The aim is to find the pressure at which Ag6AsPS6 (R3) reaches a density of 5.54 g/cm³, to within 0.01 g/cm³. We use r2SCAN+D3(BJ) calculations, run in VASP 6.6.1. The settings we can compute are limited to 0, 0.5, 1 and 1.5 GPa.

The starting point is 0 GPa, with a result of 5.46 g/cm³. With the value too low at this point, the physics helps: pressure raises the density. Following that, the next setting is 0.5 GPa, which gave 5.54 g/cm³. With that, the result is within the tolerance and the search is done.